## Solution: choosing the share of S replaced by Se that gives FeS (single layer) its wanted mean nearest-neighbour distance

The task is to find the share of S replaced by Se at which FeS (single layer) has a mean nearest-neighbour distance of 2.1513 Å, within 0.0030 Å. The runs use PBEsol in VASP. The setting must be one of 0, 25, 50 and 100 %, as no other runs are possible.

A first calculation at 100 % yields 2.2765 Å. At the outermost setting the value was already too high. The remaining settings therefore all lie on one side, and 25 % comes next, giving 2.1594 Å. Right direction, too short a step: 0 % is tried next and gives 2.1463 Å. Between the neighbouring settings 0 % and 25 % the result passes the target of 2.1513 Å, yet both miss the tolerance. So the search ends without a match. 0 % comes closest with 2.1463 Å, and a straight line between the two points gives about 10 % for the target.